## Determination of the biaxial strain in the (111) plane at which YFe2 (cubic Laves) attains a specified volume per atom

For YFe2 (cubic Laves), runs with PBE in GPAW 26.7.0 were used to locate the biaxial strain in the (111) plane that gives a volume per atom of 15.46 Å³ ± 0.04 Å³. Results exist for the settings -4.5, -3, -1.5 and 0 % only. Intermediate settings were not computed.

The run at 0 %, the first of the series, gives 16.03 Å³. As stretching a crystal usually gives it more volume, and the value obtained so far was too high, the search continued with −1.5 %. The result was 15.75 Å³. From the last two points, a linear estimate puts the target at roughly −3.1 %. The nearest setting is −3 %, where the result is 15.46 Å³. The search therefore ends, having required three runs in total.